The question is which of 11 crystals of three elements reaches an effective hole mass of 0.32 mₑ, give or take 0.08 mₑ. Each candidate gets its own r2SCAN calculation in the unnamed plane-wave code.

The table below collects the band gap of the candidates, as found in earlier calculations.

| candidate | band gap (eV) |
|---|---|
| SnSiO4 (P2) | 2.902 |
| SrAg2S2 (I4_1/amd) | 2.494 |
| Li5BrCl4 (I4/mmm) | 6.603 |
| HfSiC2 (P6_3mc) | 1.360 |
| Ga6P5N (P31m) | 1.056 |
| TiSi3O8 (C2/m) | 2.209 |
| K4CdP2 (R-3m) | 1.167 |
| Mg5ZnSe6 (P4/mmm) | 1.063 |
| Mg3TeS2 (P3m1) | 1.938 |
| Al2BiAs (P-4m2) | 0.560 |
| SiSn2N4 (P2_1/m) | 1.532 |

Here's a helpful pattern: among crystals of three elements, the band gap and the effective hole mass tend to rise together. A larger band gap mostly means a larger effective hole mass. We start with K4CdP2, and its effective hole mass comes out at 2.38 mₑ. The value being too high, the search turns to Ga6P5N, which has a smaller band gap (1.056 eV). Its calculated value is 0.29 mₑ. That's within the tolerance of the target, so we have found our crystal.